We have 10 films with (100) faces that contain oxygen and want one whose minimum direct gap is 3.45 eV, give or take 0.10 eV. We calculate the minimum direct gap for one candidate after another with PBEsol in GPAW. Earlier calculations already give the mean nearest-neighbour distance of each candidate, so we list them here.

```
candidate    crystal structure    film  mean nearest-neighbour distance (Å)
TaAlO4(100)               C2/m   5.8 Å                                 1.85
LaAgSO(100)             P4/nmm   8.1 Å                                 2.38
ZrGeO4(100)              I-4m2   7.6 Å                                 1.88
SiO2(100)             P4_12_12   7.5 Å                                 1.63
HfSnO4(100)               Cmmm   6.8 Å                                 2.00
SnSiO4(100)                I-4   5.3 Å                                 1.71
NaGeNO(100)             Pca2_1   5.6 Å                                 1.87
HfO2(100)               Pca2_1  10.4 Å                                 2.01
RbTlO(100)              P4/nmm  10.2 Å                                 2.28
Bi2SO2(100)             I4/mmm   7.6 Å                                 2.28
```

Earlier results for films with (100) faces that contain oxygen show that those with a larger mean nearest-neighbour distance mostly have a smaller minimum direct gap. We use that to pick which candidate to try.

1. Our first calculation, for Bi2SO2(100), gives a minimum direct gap of 1.74 eV.
2. Since we're below the target, we try HfSnO4(100), with its smaller mean nearest-neighbour distance of 2.00 Å. It gives 1.83 eV.
3. Too low. We move to a smaller mean nearest-neighbour distance and take SnSiO4(100), whose mean nearest-neighbour distance is 1.71 Å. It gives 2.61 eV.
4. That lands too low. We choose SiO2(100), which has a smaller mean nearest-neighbour distance of 1.63 Å, and get 5.50 eV.

Here the search comes up empty. The rule and the data so far tell us to look for a mean nearest-neighbour distance between 1.63 Å and 1.71 Å. We go through the remaining candidates, and none of them lies there. Of all the results, the value for SnSiO4(100), 2.61 eV, comes nearest.